**Selecting single layers by effective electron mass**

Target: an effective electron mass of 0.672 mₑ (within 0.020 mₑ) among 12 single layers. Candidates are calculated one at a time with r2SCAN using VASP. Known band gap of the candidates, from earlier calculations:

```
candidate    band gap (eV)
MgI2                   4.3
ScGeBiS4               1.5
InSiTeS2               1.8
ZrMo2O8                3.7
BiSb3Te3Se3            0.7
Ga4Te3Se3              0.8
HfSn3S8                1.2
ZrS3                   1.5
CaI2                   4.4
As6Te4Se4S             1.1
CsF                    5.1
TiSn3S8                0.8
```

The candidates are single layers. Earlier results for single layers indicate that a larger band gap mostly comes with a larger effective electron mass, and this guides which candidate is tried.

1. The search begins with TiSn3S8, whose effective electron mass comes out at 0.452 mₑ.
2. Too low: the search moves to a larger band gap, choosing InSiTeS2 (1.8 eV). The result is 0.537 mₑ.
3. A straight line through the last two results puts the target at a band gap of about 3.4 eV. ZrMo2O8 comes nearest among those left (3.7 eV) and gives 0.663 mₑ.

This crystal is the one that was looked for. No further candidates are checked.